We look for the pressure at which AlInSbP (Pmm2) has a lattice parameter a of 5.2258 Å, within 0.0010 Å, and run PBEsol calculations in GPAW 26.7.0 to find it. The data set contains runs at 0, 0.5, 1, 1.5 and 2 GPa only.

Starting at 0 GPa, the calculation gives 5.2337 Å. Because the value is too high and pressure usually shortens the lattice parameters, the search chooses 1 GPa next. That run returns 5.2187 Å. The last two runs, joined by a straight line, point to about 0.53 GPa. The closest available setting, 0.5 GPa, gives 5.2260 Å. The target, 5.2258 Å, is reached within the tolerance, and the search stops.